For FeNiB2 (Pmn2_1), we look for the biaxial strain in the (001) plane that brings the density to 6.929 g/cm³, within 0.020 g/cm³. Each run uses PBE in VASP. Here the calculations cover -2.4, -1.2, 0, +1.2 and +2.4 % and no other settings.

At 0 %, our first calculation gives 7.140 g/cm³. Right now we are too high. Here the physics helps: stretching a crystal usually lowers its density. That points us to +1.2 %, which gives 7.039 g/cm³. A straight line through the last two runs hits the target at about +2.5 %. The nearest setting we can use is +2.4 %, and it gives 6.936 g/cm³. Close enough: the result sits within the tolerance, so the search ends here.